We have 11 sheets that contain gallium and want the one whose minimum direct gap is 1.0 eV, within 0.1 eV. Each candidate gets its own r2SCAN+D3(BJ) calculation in VASP, one after another.

To start with, this is the mean nearest-neighbour distance of each candidate from earlier calculations:

\begin{tabular}{lrr}
\hline
candidate & form & mean nearest-neighbour distance (Å) \\
\hline
Ga5InSe6 & single layer & 2.46 \\
GaInO2 & single layer & 2.02 \\
GaIn3Te4 & 3 layers & 2.73 \\
GaInS3 & single layer & 2.33 \\
Ga2In4TeSe5 & 2 layers & 2.58 \\
GaIn5Se4S2 & single layer & 2.55 \\
GaTlTeSe & single layer & 2.66 \\
Ga6TeSe5 & 2 layers & 2.46 \\
Ga3In3Se4S2 & 2 layers & 2.47 \\
Ga5InTe6 & 2 layers & 2.58 \\
GaS & 4 layers & 2.33 \\
\hline
\end{tabular}

Earlier results for sheets that contain gallium show that a larger mean nearest-neighbour distance mostly goes with a smaller minimum direct gap, and we use that to pick the next candidate.

The first calculation is for GaInS3, and the result is 2.7 eV.

We're above the target, so we pick GaIn3Te4, whose mean nearest-neighbour distance of 2.73 Å is larger. That gives 1.0 eV.

That settles it: this crystal is the one we were looking for.